The question here is at which share of In replaced by Al the lattice parameter a of In4Sb3As (P-43m) reaches 6.3096 Å, within 0.0200 Å. We answer it with PET-OMat-S calculations in UPET. You can choose from 0, 25, 50, 75 and 100 %. Other settings cannot be run.

Our first setting is 75 %, which gives 6.2068 Å. This is too low. To find out which way the value moves, we make a second run at 25 % and get 6.4177 Å. Going by a straight line through the two latest results, the target should be at roughly 51 %. So we take 50 %, the nearest available, and obtain 6.3105 Å. This is within the tolerance of the target, so the search stops here.

For reference, here are all of the runs from this section in the order they were made.

<table>
<tr><th>share replaced (%)</th><th>a (Å)</th></tr>
<tr><td>75</td><td>6.2068</td></tr>
<tr><td>25</td><td>6.4177</td></tr>
<tr><td>50</td><td>6.3105</td></tr>
</table>